The target is a density of 4.361 g/cm³ for ZnS (P6_3mc), with a tolerance of 0.010 g/cm³. We vary the pressure and compute each setting with PET-MAD-S 1.6 in UPET. The setup permits runs at 0, 1.5, 3 and 4.5 GPa. No intermediate or further settings enter the calculation.

We begin with a run at 0 GPa. It gives 4.130 g/cm³. The current value is too low. Since pressure raises the density, the search moves to 1.5 GPa, which gives 4.210 g/cm³.

A straight line through the last two runs reaches the target at about 4.3 GPa. The nearest available setting is 4.5 GPa, and it gives 4.357 g/cm³. With this result inside the tolerance around the target of 4.361 g/cm³, the search concludes after three runs.